Among 13 crystals of four elements, the aim is one with a shear modulus of 133.9 GPa, give or take 3.0 GPa. The shear modulus is calculated with PET-OMAD-S in UPET for one candidate after another. Earlier calculations already give the volume per atom of each candidate, as the table shows.

```
candidate,structure,volume per atom (Å³)
Al2Ga2Se5S,Cm,21.54
Al6Sb3AsP2,Cm,24.94
ScAl2InN4,R3m,10.08
LiGa2CuTe4,I-4,27.88
Al5InSb5As,Cm,28.79
Cd2HgTe2Se,P3m1,32.30
ScTaNb2Re2,Imm2,17.58
TiTa2Al8Mo,Imm2,15.49
Y2Sc2GaN5,R3m,12.02
Na2TiWO6,R3,11.26
TaNbSi2Ge2,Cm,15.19
MgHg3Se2S2,P3m1,26.36
CaCu2SiTe4,I-42m,28.70
```

A useful pattern holds for crystals of four elements in earlier results: a larger volume per atom mostly comes with a lower shear modulus.

First up is ScTaNb2Re2, with a result of 59.9 GPa. Below the target, then. Next in line is ScAl2InN4, chosen for its smaller volume per atom of 10.08 Å³, and it gives 132.7 GPa. That matches the target of 133.9 GPa, so this crystal is the one sought.